# Finding a crystal with a set effective hole mass among crystals of four elements

This search covers 16 crystals of four elements. The target is an effective hole mass of 0.837 mₑ, with a tolerance of 0.040 mₑ, and I calculate the candidates singly with r2SCAN in the unnamed code.

Before choosing, I collected the minimum direct gap of each candidate from earlier calculations, as shown in the following table.

```
candidate   structure  minimum direct gap (eV)
Cu2GeTeS2        Imm2                    0.476
LaTiNO2          Pmma                    1.135
Al4CdAs4Te        R3m                    1.271
La2YAl3O9       P-3m1                    4.029
Zn5Cd2Te6S        R3m                    0.667
ScIn2BN4         P3m1                    0.949
Y2Sc2InN5        C2/m                    1.595
NaMg2AlTe4      I-42m                    2.871
ThCuAgS3         Cmcm                    2.089
Ba3Hf2SnO9     P4/mmm                    3.588
Mg2Zn2CdS5       Imm2                    2.657
Ga3CuP2Se2      P-4m2                    0.849
CdAg2SiSe4      I-42m                    0.864
Sr2SiGeN4         I-4                    4.084
ZrTiZn2O6        C2/m                    2.889
MgAl2SnO6         R32                    2.292
```

Earlier results for crystals of four elements indicate that the effective hole mass tends to be larger when the minimum direct gap is larger, so I chose candidates with this in mind. The first candidate is NaMg2AlTe4, with an effective hole mass of 0.516 mₑ. Since the result is too low, I moved to La2YAl3O9, whose minimum direct gap is larger at 4.029 eV. The result is 0.861 mₑ. This is the crystal I was looking for, so the search ends after two runs.